For SiSnSe2S2 (single layer), the biaxial strain in its plane is varied until the mean nearest-neighbour distance reaches 2.4519 Å within 0.0030 Å, with each run calculated by LDA in SIESTA 5.4.2. The choice is limited to 0, +1.5, +3 and +6 %, because runs were possible only at these settings.

At 0 %, the first calculation gives 2.4327 Å. Up to this point the value was too low. It is known that stretching a crystal usually moves its atoms apart, so the search moved to +1.5 % and obtained 2.4460 Å.

This moved toward the target without reaching it, so we go further to +6 %, which gives 2.4854 Å. The runs at +1.5 % and +6 % enclose the target, so we continue at +3 % in between. This gives 2.4595 Å. The neighbouring settings +1.5 % and +3 % gave results on either side of 2.4519 Å, but neither came within the tolerance. The closer of the two was +1.5 %, with 2.4460 Å. A straight line between the two results reaches 2.4519 Å at about +2.2 %.